Among crystals that contain silicon, a crystal with the wanted longitudinal speed of sound

Which of these 14 crystals that contain silicon has a longitudinal speed of sound of 6.443 km/s, to within 0.300 km/s? We work through them one at a time with r2SCAN in VASP 6.6.1. The candidates and their known mean atomic mass are listed in the table below.

\begin{tabular}{lrr}
\hline
candidate & structure & mean atomic mass (u) \\
\hline
Be2SiGeAsP3 & P1 & 36 \\
Ca3SiN & Pm-3m & 32 \\
TaPtSi & Pnma & 135 \\
Si4Ge3Sn & P-43m & 56 \\
AlIn2Si3C3N3 & P31m & 35 \\
TaSi & rock salt & 105 \\
TaSi2 & P6\_222 & 79 \\
SiO2 & Pbcn & 20 \\
InSiCN & P3m1 & 42 \\
SiGe & P-3m1 & 50 \\
BaSiO3 & cubic perovskite & 43 \\
Sr2Si & antifluorite & 68 \\
ZrTaSi2 & P4/mmm & 82 \\
TiSi3O8 & Pmmm & 22 \\
\hline
\end{tabular}

Earlier results for crystals that contain silicon show that those with a higher mean atomic mass mostly have a lower longitudinal speed of sound. We use this to guide the choice among the candidates.

1. First up is InSiCN, with a result of 7.535 km/s.
2. Above target, so we go to Si4Ge3Sn, whose mean atomic mass is higher at 56 u. Result: 6.101 km/s.
3. The linear estimate says a mean atomic mass of about 53 u. We pick SiGe, whose mean atomic mass of 50 u is the closest available, and obtain 6.551 km/s.

That is within the tolerance, so this is the crystal we were looking for.